Calculations with PET-OMat-S in UPET are used to determine the pressure at which the volume per atom of LiI (rock salt) comes to 25.915 Å³, within a tolerance of 0.200 Å³. Runs can be made at 0, 1, 2 and 3 GPa, but not at values in between or beyond these.

At 3 GPa, the initial run gives a value of 24.208 Å³. The result up to this point is too low. It is known that pressure lowers the volume per atom, so the setting has to be shifted accordingly, and with 2 GPa the calculation gives 25.024 Å³. The linear estimate based on the two most recent runs is about 0.9 GPa. Since 1 GPa is the nearest setting available, we calculate there and find 25.988 Å³. This lies within the tolerance of the target, so the search ends here.